# Search over biaxial strain in the (10-10) plane for a set density of Zr5CN4 (R-3m)

Goal for Zr5CN4 (R-3m): find the biaxial strain in the (10-10) plane that gives a density of 7.32 g/cm³, to within 0.01 g/cm³. Runs are done in VASP at the PBEsol level. The available settings are -0.8, 0, +0.8 and +1.6 %, and no others can be run.

The first setting tried is 0 %, which gives 7.25 g/cm³. Current value too low. As stretching a crystal usually lowers its density, -0.8 % is the setting to try now. It gives 7.32 g/cm³. Close enough to 7.32 g/cm³. Stopped after two runs.